## Tuning the volume per atom of MgCdHg2Te4 (Pmm2) by strain along [001] under uniaxial stress

Which strain along [001] under uniaxial stress gives MgCdHg2Te4 (Pmm2) a volume per atom of 34.368 Å³? The tolerance is 0.007 Å³. Runs with PET-MAD-S 1.6+D3(BJ) in UPET settle this. Each run must use one of the settings -1.5, -0.75, 0, +0.75 and +1.5 %.

The first run, at 0 %, gives 34.309 Å³. The value so far is too low. It is known that stretching a crystal usually gives it more volume. The next setting is chosen on the side this points to. That setting is +1.5 %. It gives 34.384 Å³. The runs at 0 % and +1.5 % lie on either side of the target. A run at +0.75 %, in between, gives 34.347 Å³. Between +0.75 % and +1.5 % there is no further setting. Their results enclose the target of 34.368 Å³. Each misses the tolerance. The best available result is 34.384 Å³, from +1.5 %. Interpolating linearly gives about +1.18 % for the target.